Reaching a target mean nearest-neighbour distance for AlAs (zinc blende) by varying the strain along [111] under uniaxial stress

We look for the strain along [111] under uniaxial stress that brings the mean nearest-neighbour distance of AlAs (zinc blende) to 2.4605 Å, with a tolerance of 0.0007 Å. The calculations use PBEsol as implemented in the unnamed plane-wave code. The calculations are limited to a fixed set of settings, namely -1.5, -0.75, 0, +0.75 and +1.5 %.

The first run, at +0.75 %, gives 2.4588 Å. So far the value is too low. Since stretching a crystal usually moves its atoms apart, the next run moves to the side that this points to, with +1.5 %, and gives 2.4605 Å. The result falls within the tolerance, which completes the search in two runs.